Finding the pressure that sets the lattice parameter a of TiTaMoC3 (P3m1)

For TiTaMoC3 (P3m1) we seek the pressure that brings its lattice parameter a to 3.0678 Å, allowing a tolerance of 0.0020 Å. The calculations are run with HSE06 in VASP. We are restricted to the settings 0, 4, 8, 12 and 16 GPa, since runs are possible at these and at no others.

The first run, at 0 GPa, gives 3.0803 Å.
Our value is too high at this stage. Since pressure usually shortens the lattice parameters, the next setting to try is 4 GPa, and it gives 3.0677 Å.
The value is now close enough to 3.0678 Å, and no further runs are needed.